## Finding a suitable formation energy among crystals that contain tungsten

Among 11 crystals that contain tungsten, we search for one whose formation energy equals 0.610 eV/atom to within 0.100 eV/atom. Each candidate is calculated in turn with r2SCAN in VASP.

For each candidate, the table below lists the mean nearest-neighbour distance obtained in earlier calculations.

| candidate | structure | mean nearest-neighbour distance (Å) |
|---|---|---|
| Hf2WMoO10 | Cm | 1.88 |
| WMoN2 | Amm2 | 2.16 |
| WPbO5 | Pm | 1.92 |
| TaNbW2Si5 | Cm | 2.57 |
| TaNbW2Se8 | Pm | 2.52 |
| Au3W | Fm-3m | 2.80 |
| KMgNbWO6 | F-43m | 2.13 |
| W2Mo | Immm | 2.64 |
| ZrTi2WSi4 | Pmmm | 2.59 |
| CrW2CN2 | Amm2 | 2.13 |
| TaNbW5Mo | R3m | 2.74 |

Earlier results give a useful pointer here: among crystals that contain tungsten, those with a larger mean nearest-neighbour distance tend, in most cases, to have a higher formation energy as well. We begin with TaNbW5Mo, for which the calculation gives −0.069 eV/atom. This is too low, so a crystal with a larger mean nearest-neighbour distance is chosen next: Au3W, with a mean nearest-neighbour distance of 2.80 Å. It gives 0.594 eV/atom. That crystal meets the target within the tolerance, so the search concludes here, having taken two runs.